This section seeks the biaxial strain in the (10-10) plane at which SiC (P3m1) attains a volume per atom of 10.00 Å³, to within 0.01 Å³, using Tersoff as implemented in LAMMPS. Calculations are available only at -0.5, 0, +0.5 and +1 %, so the answer can be given only in terms of these settings.

Starting at 0 %, the first run returns 10.09 Å³.

It is established that stretching a crystal usually gives it more volume. As the value found up to this point is too high, the search continued at -0.5 %, where the calculation gave 10.00 Å³. Since this agrees with the target of 10.00 Å³ within the tolerance, no further runs are needed.